A density of 6.0 g/cm³, within 0.2 g/cm³, is the target for a search among 11 crystals that contain germanium. Each candidate is calculated in turn with PBE in VASP 6.6.1.

The table below lists the known mean atomic mass of each candidate.

```
candidate  structure  mean atomic mass (u)
PtSiGe3        P-6m2                 88.21
TaGe4           I4/m                 94.29
Ge4F          P6/mmm                 61.90
GeBr       NiAs type                 76.27
Ca2Ge3N       P4/mmm                 52.01
TiMo2Ge6        Fmmm                 75.06
LuSi2Ge3         R32                 74.84
ZnGeO2         P-4m2                 42.50
SiGe2S         P-6m2                 51.35
Ge3PS4         P-43m                 47.14
Al4RuGe        F-43m                 46.94
```

A trend is known from earlier results for crystals that contain germanium: a higher mean atomic mass mostly goes with a higher density. It is applied here to guide the choice.

The first candidate is TiMo2Ge6, with a calculated density of 7.9 g/cm³. With the result too high, Ge4F is calculated next, as its mean atomic mass of 61.90 u is lower. The value obtained is 5.3 g/cm³. As the last value lies below the target, LuSi2Ge3, with a higher mean atomic mass of 74.84 u, follows. It yields 5.9 g/cm³. The result for LuSi2Ge3, 5.9 g/cm³, meets the target.